Out of 9 crystals that contain calcium, which one has an effective electron mass of 1.40 mₑ, within 0.04 mₑ? We calculate effective electron mass one candidate at a time with PBE in CP2K 2026.2. Before any of this, the crystal structures were relaxed using r2SCAN. Let's start from what we have: the band gap of every candidate, known from earlier calculations.

```json
[
  {"candidate": "Ca5ZnO6 (P-6m2)", "band gap (eV)": 2.39},
  {"candidate": "Ca2ZrHfO6 (Fm-3m)", "band gap (eV)": 3.50},
  {"candidate": "BaCaHf2O6 (P4/mmm)", "band gap (eV)": 3.63},
  {"candidate": "CaHf2O5 (Cmcm)", "band gap (eV)": 4.94},
  {"candidate": "CaCd3C4O12 (P-1)", "band gap (eV)": 3.12},
  {"candidate": "CaCO3 (Pnma)", "band gap (eV)": 4.79},
  {"candidate": "CaAl2C2 (P-3m1)", "band gap (eV)": 0.81},
  {"candidate": "CaCdC2O6 (P2_1/c)", "band gap (eV)": 3.86},
  {"candidate": "SrCaZr2O6 (P4/mmm)", "band gap (eV)": 3.31}
]
```

So to pick the next candidate, we lean on what earlier results show for crystals that contain calcium: those with a larger band gap mostly have a larger effective electron mass.

We start with CaCd3C4O12, and its effective electron mass comes out at 0.73 mₑ.

Since the result is below the target, we pick CaCO3 with its larger band gap of 4.79 eV. That gives 1.38 mₑ.

This crystal fits, and the search ends after two runs.